Finding a suitable minimum direct gap among crystals of space group R3m

This example searches 11 crystals of space group R3m for a minimum direct gap of 1.7 eV, within 0.2 eV. Using VASP 6.6.1 with HSE06, we calculate the candidates one by one.

We begin with what is already known. Earlier calculations provide the formation energy for every candidate, and these values are collected here.

| candidate | formation energy (eV/atom) |
|---|---|
| In4CdP4S | -0.4025 |
| NaAsSe2 | -0.5026 |
| MgCdSe2 | -1.0819 |
| GaBAsP | -0.1946 |
| Li3NbTe3Se | -0.8909 |
| YAsO3 | -2.5516 |
| GaBN2 | -0.5267 |
| CsNO3 | -1.0121 |
| Al2Ga3SbP4 | -0.4876 |
| AlCdPS | -0.7388 |
| Zn4CdTeSe4 | -0.7529 |

In earlier results for crystals of space group R3m, the formation energy and the minimum direct gap have mostly moved in opposite directions, so that a higher formation energy usually means a smaller minimum direct gap. We follow this pattern when choosing the next candidate. We begin with In4CdP4S. Its minimum direct gap comes out as 1.3 eV. As the value falls short of the target, a crystal with a lower formation energy is chosen next. This is GaBN2, at -0.5267 eV/atom, and the result is 4.9 eV. This is above the target. A higher formation energy should help. Al2Ga3SbP4 has a formation energy of -0.4876 eV/atom, and its result is 0.8 eV. Below the target: a lower formation energy is needed, and NaAsSe2, at -0.5026 eV/atom, gives 1.8 eV. This crystal therefore meets the target, and the search stops after four runs.